This brief searches 15 crystals that contain gallium for one whose shear modulus is 62.79 GPa, to within 2.00 GPa. Each candidate is calculated in turn with PBEsol, using the unnamed code. The table lists the formation energy of each candidate, taken from earlier calculations.

```json
[
  {"candidate": "Ga2CdS4", "structure": "I-4", "formation energy (eV/atom)": -0.7141},
  {"candidate": "ScGaSiGeO7", "structure": "P1", "formation energy (eV/atom)": -2.4951},
  {"candidate": "GaIn5SbAs5", "structure": "P3m1", "formation energy (eV/atom)": -0.1518},
  {"candidate": "SrGa2Pt3", "structure": "P6/mmm", "formation energy (eV/atom)": -0.8698},
  {"candidate": "GaIn3P4", "structure": "Amm2", "formation energy (eV/atom)": -0.2358},
  {"candidate": "Al2GaInSb2AsP", "structure": "Cm", "formation energy (eV/atom)": -0.2010},
  {"candidate": "Ti2GaCu", "structure": "I4/mmm", "formation energy (eV/atom)": -0.3318},
  {"candidate": "Al2Ga4P3N3", "structure": "P3m1", "formation energy (eV/atom)": -0.4585},
  {"candidate": "LiGa2", "structure": "fluorite", "formation energy (eV/atom)": -0.0095},
  {"candidate": "Y2GaN3", "structure": "P3m1", "formation energy (eV/atom)": -1.1246},
  {"candidate": "ScGa2InO6", "structure": "P1", "formation energy (eV/atom)": -2.1745},
  {"candidate": "Y2ScGaN4", "structure": "Pm", "formation energy (eV/atom)": -1.2983},
  {"candidate": "AlGaInN3", "structure": "P6_3mc", "formation energy (eV/atom)": -0.5945},
  {"candidate": "AlGaAu2O4", "structure": "R-3m", "formation energy (eV/atom)": -1.5710},
  {"candidate": "GaInO3", "structure": "R3", "formation energy (eV/atom)": -1.6813}
]
```

Earlier results for crystals that contain gallium show that those with a higher formation energy mostly have a lower shear modulus. This guides the choice of candidates.

For Al2GaInSb2AsP, the first candidate, the calculated shear modulus is 32.24 GPa.

Since the value is too low, we turn to Y2ScGaN4, with a lower formation energy of -1.2983 eV/atom. The result is 39.67 GPa.

The value falls short of the target, so the next choice is ScGa2InO6, whose formation energy is lower at -2.1745 eV/atom. Its result is 38.56 GPa.

Against expectation, ScGa2InO6 gives a value further from the target, so the formation energy is only part of the picture. The search continues. To bring the value up, the search moves to a lower formation energy. With -2.4951 eV/atom, ScGaSiGeO7 is chosen, and it gives 62.53 GPa.

This meets the target: ScGaSiGeO7 gives 62.53 GPa.